The question is at which share of In replaced by Al the band gap of Ga2In6Te3Se5 (Pm) reaches 0.758 eV, within 0.040 eV. I answer it with r2SCAN+D3(BJ) calculations in VASP 6.6.1. Keep in mind that the setup allows 0, 16.7, 66.7, 83.3 and 100 % and nothing else.

My first run is at 83.3 %. It gives 1.254 eV. Too high so far, and one point does not show which way to move. A second run at 100 % gives 1.276 eV. That moves away from the target, so I turn around and run 16.7 %. It gives 0.775 eV. It falls within the tolerance, which ends the search after three runs.